Using MACE-MPA-0 in MACE 0.3.16, the bulk modulus is calculated candidate by candidate until one of the 11 crystals of space group P3m1 comes within 5.00 GPa of 71.57 GPa.

For each candidate, the volume per atom is already known from earlier calculations:

| candidate | volume per atom (Å³) |
|---|---|
| Ge11Sn | 24.3 |
| Fe2Co3Ni | 11.4 |
| YZr2Ti | 23.6 |
| Mg2Cd2TeS3 | 27.0 |
| NiPtSi | 13.8 |
| Pd5Pt3Si4 | 15.4 |
| Mn3CdSe4 | 27.5 |
| GaBPN | 12.2 |
| In6SbAs5 | 30.8 |
| CaZn2AsP | 20.5 |
| SiGe3Sn2 | 26.4 |

Guided by earlier results for crystals of space group P3m1, the search assumes that a larger volume per atom mostly means a lower bulk modulus.

First in line is NiPtSi, with a bulk modulus of 165.94 GPa.

With the result too high, Mn3CdSe4 follows, having a larger volume per atom of 27.5 Å³. It gives 42.10 GPa.

Drawing a straight line through the last two points, the target lies near a volume per atom of 24.2 Å³. The closest candidate left is Ge11Sn, at 24.3 Å³, with a result of 69.34 GPa.

Here the search is complete. This is the crystal that matches 71.57 GPa.